Here I looked for the strain along [001] under uniaxial stress that gives KNaFeF4 (I4mm) a mean nearest-neighbour distance of 2.106 Å, allowing a deviation of 0.002 Å. All runs used PBEsol in the unnamed code. Keep in mind that we can only run the calculations at -2, -1, 0, +1 and +2 %, so the answer has to be one of those settings.

Starting at 0 %, the value is 2.118 Å. The current result is too high, and stretching a crystal usually moves its atoms apart. Putting those two together, the next setting to try was −2 %. It gave 2.098 Å. From the last two runs, a linear estimate gives about −1.2 %. Taking the nearest available setting, −1 %, the result is 2.107 Å. That is close enough to 2.106 Å, so no further runs were needed.

For reference, here is every run in the order it was done.

```json
[
  {"strain (%)": 0, "mean nearest-neighbour distance (Å)": 2.118},
  {"strain (%)": -2, "mean nearest-neighbour distance (Å)": 2.098},
  {"strain (%)": -1, "mean nearest-neighbour distance (Å)": 2.107}
]
```